# Biaxial strain in the (10-10) plane as a control on the effective hole mass of Al5GaN6 (P31m)

We ask at which biaxial strain in the (10-10) plane the effective hole mass of Al5GaN6 (P31m) reaches 0.722 mₑ, within 0.005 mₑ, and answer with PBE+D3(BJ) calculations in CP2K. The calculations start from crystal structures that LDA has already relaxed. The answer has to come from a fixed set of settings, because runs are possible only at -1, 0, +1 and +2 %.

At +2 %, our first run yields 0.794 mₑ. Our first choice is the setting at one end of the range, and the result is too high. Only one side is left to search. We continue with 0 %, which gives 0.692 mₑ. The last two runs, joined by a straight line, put the target at about +0.6 %. We take +1 % as the nearest setting and find 0.720 mₑ. That value lies close enough to the target, 0.722 mₑ, and we stop after three runs.